This search varies the biaxial strain in the (001) plane for BaFeO3 (cubic perovskite). The target density is 6.35 g/cm³, within 0.01 g/cm³. Each run is a calculation with PBE in SIESTA. The available settings are -1, -0.5, 0, +0.5 and +1 %. No other setting can be run.

Start at 0 %. The run gives 6.45 g/cm³.
The value so far is too high. Since stretching a crystal usually lowers its density, the next setting is +1 %. It gives 6.36 g/cm³.
The target 6.35 g/cm³ is met within the tolerance. The search ends here.